It was to be found which of 12 films that contain lead reaches an electron affinity of 3.78 eV, within 0.03 eV. For this, the candidates were calculated one at a time with LDA, using VASP. The calculations were done on structures that had previously been relaxed with PBE. For each candidate the band gap was known beforehand from earlier calculations, as shown in the following table.

```
candidate        crystal structure                     film  band gap (eV)
SnPbSe2(11-20)                R-3m                    8.7 Å           0.79
GePb3C2(11-20)                P3m1                    4.0 Å           0.48
PbSnS2(110)                 Pmc2_1                   14.8 Å           1.14
Pb2PF(11-20)                  R-3m                    8.3 Å           0.32
WPbO4(001)                  I4_1/a                   12.3 Å           3.23
SnPb4S5(100)                I4/mmm                    8.5 Å           1.08
Ca3Pb2Br10(001)                  –  11 Å, Pb at the surface           2.91
SnPbTeS(11-20)                 R3m                   11.0 Å           0.48
Pb3SeS2(11-20)               P-3m1                    8.6 Å           1.21
SiGe2Pb(100)                Pmn2_1                    8.4 Å           0.18
SiPb(11-20)               wurtzite                    8.8 Å           0.28
Pb2SeS(11-20)                 R-3m                    8.6 Å           1.15
```

The candidates were chosen with the help of earlier results for films that contain lead, in which a larger band gap mostly goes together with a smaller electron affinity. For GePb3C2(11-20), the first candidate, the electron affinity came out as 4.42 eV. Too high a result was obtained, and the next candidate, Ca3Pb2Br10(001), was picked for its larger band gap of 2.91 eV. Its result is 3.47 eV. Too low, so the search moved to a smaller band gap, choosing Pb2SeS(11-20) at 1.15 eV. It gave 3.78 eV. With this value the target of 3.78 eV is reached within the tolerance, and this crystal was taken as the answer after three runs.